For 14 bismuth-doped crystals, MACE-MPA-0 calculations in MACE determine the substitution energy one crystal at a time until one matches 4.383 eV within 0.300 eV.

The following table lists the change in volume per atom for each candidate, taken from earlier calculations.

| candidate | crystal structure | defect | change in volume (%) |
|---|---|---|---|
| SnSe2 | I4_1/amd | Bi-doped, cell of 24 atoms | 2.576 |
| ZnCuAgSnSe4 | I-4 | Bi-doped, cell of 32 atoms | 1.342 |
| HfSiO4 | I4_1/amd | Bi-doped, cell of 36 atoms | 2.825 |
| Mg2InCuS4 | I-42m | Bi-doped, cell of 32 atoms | 2.977 |
| AlAs | zinc blende | Bi-doped, cell of 54 atoms | 0.983 |
| W2Mo3Si3 | Ibam | Bi-doped, cell of 32 atoms | 2.850 |
| Nb4Co4Sn3Pb | P-43m | Bi-doped, cell of 24 atoms | 0.488 |
| Cd5Hg2Te6Se | Imm2 | Bi-doped, cell of 28 atoms | 0.232 |
| HfSnO4 | Cmmm | Bi-doped, cell of 24 atoms | 2.963 |
| La2Sb | I4/mmm | Bi-doped, cell of 30 atoms | 0.497 |
| Ga2CuAsSe2 | I-4m2 | Bi-doped, cell of 30 atoms | 2.165 |
| HfSnS4 | Imma | Bi-doped, cell of 24 atoms | 2.980 |
| CaCu2O3 | Pmmn | Bi-doped, cell of 48 atoms | 0.719 |
| Ga4SnSb2Te | I-42m | Bi-doped, cell of 32 atoms | 0.379 |

This trend holds for bismuth-doped crystals in earlier results: as the change in volume per atom gets larger, the substitution energy mostly gets higher. It guides which candidate comes next. For Bi-doped ZnCuAgSnSe4, the first candidate, the calculation yields 0.621 eV. The result falls short of the target. We pick Bi-doped HfSnO4, with a larger change in volume per atom of 2.963 %, and obtain 7.791 eV. The last two results, joined by a straight line, point to a change in volume per atom of about 2.193 %. Of the candidates left, Bi-doped Ga2CuAsSe2 lies closest with 2.165 %. It gives 1.666 eV. A linear estimate from the last two results places the target near a change in volume per atom of 2.519 %. The closest remaining candidate is Bi-doped SnSe2, at 2.576 %, which yields 0.495 eV. Contrary to the rule of thumb, Bi-doped SnSe2 moves the result away from the target, so the change in volume per atom does not tell the whole story. Since the value is too low, we move to a larger change in volume per atom and calculate Bi-doped W2Mo3Si3 (2.850 %), which yields 4.417 eV. This is the crystal the search looks for, so the search stops.